Ti2Ta2NbC5 (R3m): the pressure that gives a chosen lattice parameter c

Search over pressure for Ti2Ta2NbC5 (R3m). Target lattice parameter c: 38.0412 Å within 0.0100 Å. Each run is an r2SCAN calculation in VASP 6.6.1. Calculations can be done for 0, 1.5, 3 and 4.5 GPa and for no other settings.

At 0 GPa, the first calculation gives 38.2345 Å. Pressure usually shortens the lattice parameters. The value so far is too high. So 3 GPa is tried next. It gives 38.1071 Å.

Drawing a straight line through the two latest runs points to about 4.6 GPa. So the next run is at 4.5 GPa, which gives 38.0443 Å. The value is within the tolerance. The target was 38.0412 Å. Runs made: three runs.